This search looks for the biaxial strain in the (001) plane at which the density of GdFePt (Imma) equals 12.33 g/cm³ within 0.02 g/cm³. Each run is a PBE calculation in VASP 6.6.1. Calculations can be run at -1.2, 0, +1.2 and +2.4 %, but not at values in between or beyond these.

The run at 0 % comes first and gives 12.61 g/cm³. The value so far is too high. Since stretching a crystal usually lowers its density, I moved to +2.4 %, which gave 12.33 g/cm³. That is within the tolerance, so the search stops here.